## Tuning NaF (rock salt) to a chosen band gap by varying the pressure

We want to find the pressure that brings the band gap of NaF (rock salt) to 8.086 eV, give or take 0.040 eV, using r2SCAN in VASP. Runs can be done at 0, 2, 4 and 8 GPa, but not at any setting in between or beyond.

Our starting point is 0 GPa, which gives 7.366 eV. The first run used the setting at one end of the range, and its value came out too low. That leaves only settings on one side, so the next run uses 2 GPa. It gives 7.579 eV.

Drawing a straight line through the last two points puts the target near 6.8 GPa, so we run at 8 GPa, the closest setting available, and get 8.076 eV. That falls close enough to 8.086 eV, and the search is done.